For TaNbV2O10 (Amm2), we search for the biaxial strain in the (001) plane that gives a volume per atom of 16.06 Å³ within 0.03 Å³, calculating each setting with PW91 in SIESTA. Keep in mind that calculations are available only at 0, +1, +2 and +3 %, so the answer has to be one of these settings.

Starting at 0 %, we find 15.85 Å³.
So far the result is too low. Recall that stretching a crystal usually gives it more volume. Following that, we try +2 % next and obtain 16.31 Å³.
Drawing a straight line through the last two results, we expect the target at about +0.9 %. The nearest setting we can use is +1 %, and it gives 16.07 Å³.
The target is met within the tolerance, and the search is complete.

Below, the runs described above are listed in the order in which they were carried out.

| strain (%) | volume per atom (Å³) |
|---|---|
| 0 | 15.85 |
| 2 | 16.31 |
| 1 | 16.07 |